Calculations with PBEsol, run in VASP, are used to find the biaxial strain in the (001) plane at which FeCoO2 (P4/mmm) has a density of 6.41 g/cm³ to within 0.01 g/cm³. No settings other than -1.5, -0.75, 0, +0.75 and +1.5 % are available for calculation.

The first run, at 0 %, gives 6.51 g/cm³. The value so far is too high. Since stretching a crystal usually lowers its density, the next setting is +0.75 %, which gives 6.46 g/cm³. A linear estimate from the last two runs puts the target near +1.50 %. The closest setting available, +1.5 %, gives 6.41 g/cm³. That is close enough to 6.41 g/cm³, and the search finishes here.